# Target volume per atom for Ti2NbVO8 (Immm): a search over the biaxial strain in the (010) plane

At which biaxial strain in the (010) plane does the volume per atom of Ti2NbVO8 (Immm) come to 10.87 Å³, within 0.02 Å³? I answered this with calculations using PET-OMat-S in UPET 0.3.1. Only -2.4, -1.6, -0.8 and 0 % can be used as settings.

The first run, at 0 %, gives 11.17 Å³. I found the value to be too high. As stretching a crystal usually gives it more volume, the next setting to try was −1.6 %, and it gave 10.88 Å³. The value is within the tolerance, so the search was complete after two runs.